For ScP (rock salt), the question was at which pressure its product of resistivity and mean free path would equal 42.416 ×10⁻¹⁶ Ω m², to within 0.900 ×10⁻¹⁶ Ω m². Runs with r2SCAN in the unnamed code were made to answer it. Only the settings 0, 4, 8 and 16 GPa were available for the runs.

At 0 GPa, the first run gave 49.523 ×10⁻¹⁶ Ω m². At the outermost setting the value was too high. This left the settings on one side only, and of these 8 GPa was taken next. It gave 39.733 ×10⁻¹⁶ Ω m². A linear estimate from the last two runs put the target at about 5.8 GPa, so the next run was made at the nearest available setting, 4 GPa. It gave 44.143 ×10⁻¹⁶ Ω m². The target of 42.416 ×10⁻¹⁶ Ω m² lay between the results for 4 GPa and 8 GPa, which were neighbouring settings, but neither result was within the tolerance. The closer of the two was 4 GPa, with 44.143 ×10⁻¹⁶ Ω m². A straight line between the two results reached the target at about 5.6 GPa.

The table below collects every run from this section, in the order in which they were performed.

| pressure (GPa) | resistivity × mean free path (×10⁻¹⁶ Ω m²) |
|---|---|
| 0 | 49.523 |
| 8 | 39.733 |
| 4 | 44.143 |